# Searching crystals that contain oxygen for a target band gap

We look for a crystal among 14 crystals that contain oxygen whose band gap is 4.280 eV, to within 0.200 eV. Candidates are calculated one by one with LDA in CP2K. The crystal structures were relaxed beforehand with a different method, PBEsol. Each candidate's mean atomic mass is known in advance and appears in the table below.

| candidate | structure | mean atomic mass (u) |
|---|---|---|
| Ti2MnCuO6 | R3 | 31.0 |
| ScAlO3 | R3c | 24.0 |
| CdAl2O4 | spinel | 32.9 |
| PbGeO3 | C2/m | 65.6 |
| ScAl3O6 | P-3m1 | 22.2 |
| NaYPb2O6 | P4/mmm | 62.2 |
| ScGaO3 | R3c | 32.5 |
| YScIn2O6 | R3 | 45.9 |
| Zn3CuO4 | Cm | 40.5 |
| ScZnGaO4 | R3m | 34.9 |
| BiVO4 | I4_1/a | 54.0 |
| Mg4ZnO5 | Immm | 24.3 |
| YScO3 | Pnma | 36.4 |
| BiFeO3 | R3m | 62.6 |

Among crystals that contain oxygen, a higher mean atomic mass has mostly gone with a smaller band gap in earlier results. We use this to pick the next candidate.

Starting with PbGeO3, we obtain 1.049 eV. Since the value falls short of the target, YScO3 was taken next because of its lower mean atomic mass of 36.4 u. The result is 4.410 eV. This crystal is the one the search was for. It took two runs to find it.